This search targets a maximum zone-centre phonon frequency without LO shift of 308 cm⁻¹ (within 10 cm⁻¹) among 12 crystals that contain selenium. I calculate candidates one by one with PBEsol in the unnamed plane-wave code. The mean nearest-neighbour distance of each candidate is known from earlier calculations and is listed in the table below.

| candidate | structure | mean nearest-neighbour distance (Å) |
|---|---|---|
| Zn2GaAgSe4 | I-42m | 2.45 |
| Ca3PbSe4 | Pmmm | 2.95 |
| AlTlCu2SeS3 | P1 | 2.32 |
| LiAl2AgSe4 | I-4 | 2.44 |
| ZnCu2SiSe2S2 | C2 | 2.24 |
| MgWSe4 | P2/c | 2.45 |
| GaInSe3 | C2/m | 2.56 |
| Be4CdSe2S3 | R3m | 2.15 |
| SrCuSeF | P4/nmm | 2.47 |
| IrSnSe | P2_1/c | 2.51 |
| BeCd5Se3S3 | P3m1 | 2.46 |
| Al2Ag2SeS3 | C2 | 2.34 |

Since earlier results for crystals that contain selenium mostly pair a larger mean nearest-neighbour distance with a lower maximum zone-centre phonon frequency without LO shift, I use the mean nearest-neighbour distance to pick which candidate to try.

For the first candidate, Al2Ag2SeS3, the calculation gives 431 cm⁻¹. The result exceeds the target. I therefore choose IrSnSe, whose mean nearest-neighbour distance is larger at 2.51 Å, and obtain 273 cm⁻¹. From a linear estimate based on the last two results, I expect the target near a mean nearest-neighbour distance of 2.47 Å. The nearest remaining candidate is SrCuSeF, at 2.47 Å, which yields 302 cm⁻¹. This crystal matches the target of 308 cm⁻¹ within the tolerance, so it is the one I was looking for. The search took three runs.